So for TiCoSb (half-Heusler), we're looking for the biaxial strain in the (111) plane where the density comes out at 7.435 g/cm³, within 0.010 g/cm³. The runs are PBE, done in CP2K. Runs are possible at -3, -2, -1 and 0 %. That's the full list.

Start with 0 %. It comes out at 7.348 g/cm³. The last value was too low. We know stretching a crystal usually lowers its density. That tells us the side to search. -1 % is next, and it gives 7.431 g/cm³. This one is within the tolerance. So we are finished. It took two runs.